This entry records a search for the pressure at which SrTiAl2O6 (R32) attains a density of 4.74 g/cm³ to within 0.01 g/cm³, using SevenNet-0+D3(BJ) in SevenNet 0.13.0. Calculations for this entry are available only at 0, 2.5, 5 and 7.5 GPa.

The opening run is made at 7.5 GPa and comes out at 4.86 g/cm³. Given that pressure raises the density, a result that is too high calls for a move toward 2.5 GPa. The run there gives 4.74 g/cm³. This meets the target of 4.74 g/cm³ within the tolerance, and the search is complete.